I sought, among 14 crystals of space group P-4m2 that contain nitrogen, a crystal with a band gap of 2.3 eV within 0.1 eV. The band gap was computed with HSEsol in VASP 6.6.1, one candidate at a time. I did not relax the structures with the method used for the properties but beforehand, with PBEsol. To guide the search, I use the mean atomic mass, which is known for all candidates and given below.

\begin{tabular}{lr}
\hline
candidate & mean atomic mass (u) \\
\hline
InBN2 & 38 \\
GaInN2 & 53 \\
ScInN2 & 47 \\
ScGaN2 & 36 \\
In2SbN & 91 \\
GaIn3N4 & 59 \\
BSbN2 & 40 \\
InAlN2 & 42 \\
B2AsN & 28 \\
RbTiCuN2 & 45 \\
In2AsN & 80 \\
AlBN2 & 16 \\
ScAlN2 & 25 \\
In2PN & 69 \\
\hline
\end{tabular}

Earlier results for crystals of space group P-4m2 that contain nitrogen show that those with a higher mean atomic mass mostly have a smaller band gap. I use this to guide the choice of the next candidate.

The search starts with ScAlN2. Its band gap is 3.3 eV. As the value is too high, I went on to InAlN2, whose mean atomic mass of 42 u is higher. The calculation gives 2.3 eV. With this, I have found the crystal sought. The search took two runs.